### Finding a crystal with a given surface energy among films with (010) faces that contain ruthenium

The candidates are 10 films with (010) faces that contain ruthenium. The goal is a surface energy of 2.598 J/m², within 0.070 J/m². We calculate the surface energy of one candidate after another, with PBEsol in the unnamed plane-wave code.

The mean nearest-neighbour distance of every candidate is known from earlier calculations. Here they are.

```
candidate	crystal structure	film	mean nearest-neighbour distance (Å)
Al2Ru(010)	Fddd	10.0 Å	2.55
Al6CoNiRu4(010)	Cmmm	12.4 Å	2.51
TiAl5Ru6(010)	Cmmm	19.0 Å	2.57
RuAs2(010)	Pnnm	12.3 Å	2.40
CoNiRu(010)	P2_1/m	3.8 Å	2.36
Al3CoRhRu(010)	Amm2	6.2 Å	2.49
RuTeSe(010)	Pmn2_1	6.2 Å	2.43
RuWO4(010)	Cmmm	3.4 Å	1.93
RuPSe(010)	P2_1/c	5.9 Å	2.30
TaNb3Ru4(010)	Cmmm	11.9 Å	2.61
```

Earlier results for films with (010) faces that contain ruthenium show that a larger mean nearest-neighbour distance mostly goes with a higher surface energy. We use this to choose.

Start with TaNb3Ru4(010). The result is 3.166 J/m².

Too high. Next is Al3CoRhRu(010), whose mean nearest-neighbour distance is smaller (2.49 Å). The result is 2.498 J/m².

The last two results give a straight line. The target lies at a mean nearest-neighbour distance of about 2.51 Å. Of the candidates left, Al6CoNiRu4(010) is closest (2.51 Å). It gives 2.478 J/m².

The rule of thumb did not hold for Al6CoNiRu4(010). Its result moved away from the target. The mean nearest-neighbour distance is not all that counts. The search goes on. With the value below the target, the search moved to Al2Ru(010), a crystal with a larger mean nearest-neighbour distance (2.55 Å), which gives 2.638 J/m².

This crystal matches the target. The search ends.